The question is which of 15 films that contain germanium reaches a work function of 4.586 eV, to within 0.050 eV. Each candidate is calculated in turn using PBE in Quantum ESPRESSO 7.5. The mean nearest-neighbour distance of each candidate is known from earlier calculations and is listed in the table below.

```json
[
  {"candidate": "Ta2NbGe6(001)", "crystal structure": "C222", "film": "20.5 Å", "mean nearest-neighbour distance (Å)": 2.64},
  {"candidate": "SrHfRu2Ge2(100)", "crystal structure": "Pmn2_1", "film": "8.8 Å", "mean nearest-neighbour distance (Å)": 2.55},
  {"candidate": "YNi2Ge2(100)", "crystal structure": "I4/mmm", "film": "4.1 Å", "mean nearest-neighbour distance (Å)": 2.40},
  {"candidate": "FeCo2Ge(110)", "crystal structure": "Heusler", "film": "4.1 Å", "mean nearest-neighbour distance (Å)": 2.39},
  {"candidate": "NiPdGe(100)", "crystal structure": "P4/nmm", "film": "3.6 Å", "mean nearest-neighbour distance (Å)": 2.45},
  {"candidate": "Ni2Ge(001)", "crystal structure": "Pnma", "film": "10.9 Å", "mean nearest-neighbour distance (Å)": 2.39},
  {"candidate": "GeSn(010)", "crystal structure": "Fmmm", "film": "5.5 Å", "mean nearest-neighbour distance (Å)": 2.69},
  {"candidate": "ZrGe(10-10)", "crystal structure": "NiAs type", "film": "9.9 Å", "mean nearest-neighbour distance (Å)": 2.73},
  {"candidate": "AlRu2Ge2(001)", "crystal structure": "–", "film": "7 Å, Ge at the surface", "mean nearest-neighbour distance (Å)": 2.59},
  {"candidate": "PdGe(001)", "crystal structure": "Pnma", "film": "12.7 Å", "mean nearest-neighbour distance (Å)": 2.52},
  {"candidate": "Ge3Se2O4(001)", "crystal structure": "–", "film": "9 Å, Se at the surface", "mean nearest-neighbour distance (Å)": 1.97},
  {"candidate": "W2Si3Ge(010)", "crystal structure": "Amm2", "film": "9.2 Å", "mean nearest-neighbour distance (Å)": 2.54},
  {"candidate": "W2Si2GeC(010)", "crystal structure": "–", "film": "8 Å, C at the surface", "mean nearest-neighbour distance (Å)": 2.30},
  {"candidate": "LaPtGe(110)", "crystal structure": "I4_1md", "film": "7.6 Å", "mean nearest-neighbour distance (Å)": 2.68},
  {"candidate": "TiPtSiGe(100)", "crystal structure": "Pmn2_1", "film": "7.2 Å", "mean nearest-neighbour distance (Å)": 2.51}
]
```

The choice was guided by earlier results for films that contain germanium, among which those with a larger mean nearest-neighbour distance mostly have a smaller work function. We start with YNi2Ge2(100), which gives a work function of 4.283 eV. Since the value is too low, the next candidate is W2Si2GeC(010), with a smaller mean nearest-neighbour distance of 2.30 Å. Its result is 4.732 eV. Too high, so a crystal with a larger mean nearest-neighbour distance is tried: FeCo2Ge(110), at 2.39 Å, which gives 4.579 eV. This crystal is therefore the one the search was looking for.